At which biaxial strain in the (0001) plane does the density of Cu6TeSe5 (P3m1) reach 5.959 g/cm³, within 0.020 g/cm³? Calculations with PBE in VASP answer this. Runs are possible only at -2, -1, 0, +1 and +2 %.

At 0 %, the first run gives 5.925 g/cm³. The value so far is too low. Since stretching a crystal usually lowers its density, the next run moves to -2 %, which gives 6.098 g/cm³. Between -2 % and 0 % the target is crossed. A run at -1 %, in between, gives 6.011 g/cm³. Closest to the target of 5.959 g/cm³ is 0 %, at 5.925 g/cm³, but it still lies outside the tolerance, as does the other neighbouring setting. The two settings, -1 % and 0 %, bracket the target. A straight line between their results meets it at about -0.4 %.